Using MACE 0.3.16 with MACE-MPA-0, I looked for the biaxial strain in the (001) plane at which the volume per atom of AlGaIn2O6 (Cm) came to 12.236 Å³, allowing a deviation of 0.030 Å³. I was limited to runs at 0, +1.5, +3 and +4.5 %, so no intermediate settings were tried.

My first run was at +4.5 %. It gave 12.693 Å³. The result so far was too high, and stretching a crystal usually gives it more volume. That pointed to +3 % as the next setting, which gave 12.447 Å³. The last two runs, joined by a straight line, pointed to about +1.7 %. The closest setting I could use was +1.5 %, and it gave 12.221 Å³. At +1.5 % the result was 12.221 Å³, which met the target of 12.236 Å³. That made three runs altogether.